### Which of the crystals of four elements meets a target minimum direct gap

Which of 13 crystals of four elements has a minimum direct gap of 3.8 eV, within 0.1 eV? The minimum direct gap is calculated with r2SCAN+D3(BJ) in VASP, one candidate at a time. The geometries come from an earlier relaxation with PBE+D3(BJ).

Each candidate's mean atomic mass is already available. Here they are.

```
candidate,structure,mean atomic mass (u)
MgZnH4O4,P2/m,15.77
In4TeSe2S,P3m1,97.11
Li2CuBr2Cl,P3m1,45.45
Al2GaBN4,Pmm2,23.82
Ga3InSe3S,P3m1,74.12
AlB2PN2,P-6m2,17.93
Sb2As2Te3Se3,Pm,101.31
Al2Ga5InSe8,P3m1,71.82
ZnCdSn2O4,P4mm,59.90
Mg3Ga2Cl2O5,I4/mmm,30.27
LiLaPCl,R3m,53.07
In4Te2SeS,Cm,103.19
GeSnSe3S,Pm,76.72
```

Earlier results for crystals of four elements show that those with a higher mean atomic mass mostly have a smaller minimum direct gap, which helps guide the choice. The search opens with Sb2As2Te3Se3, and the result is 0.4 eV. Since the value falls short, we turn to MgZnH4O4, with a lower mean atomic mass of 15.77 u. The result is 3.8 eV. That matches 3.8 eV closely enough, so this crystal is the one.